The task is to find the biaxial strain in the (001) plane at which Rb2Se2SN2O3 (Pm) has a volume per atom of 24.28 Å³. A deviation of 0.06 Å³ is allowed. Each run is a calculation with PBEsol, done in VASP. The runs can be done at -0.8, 0, +0.8 and +1.6 %. No other settings are possible.

Start with 0 %. The calculation returns 23.78 Å³. The value so far is too low. We know that stretching a crystal usually gives it more volume. So the next setting is +1.6 %, on the side this points to. It gives 24.40 Å³.

Now the target is bracketed by 0 % and +1.6 %. A run at +0.8 % gives 24.09 Å³. The search ends without a match. The results for +0.8 % and +1.6 % lie on either side of 24.28 Å³. Both miss the tolerance. We report +1.6 %, which comes closest with 24.40 Å³. Drawing a straight line between the two results gives about +1.29 % for the target.